I wanted to find the pressure at which Sn (Pm-3m) has a lattice parameter a of 3.049 Å, give or take 0.006 Å, and used SCAN in VASP to get there. Runs are only possible at 0, 2, 4 and 8 GPa, so I'll stick to those.

At 2 GPa the first calculation gives 3.019 Å. The current value is too low. I went to 0 GPa because pressure usually shortens the lattice parameters, and that run returned 3.050 Å. This is close enough to 3.049 Å, so no further runs were needed.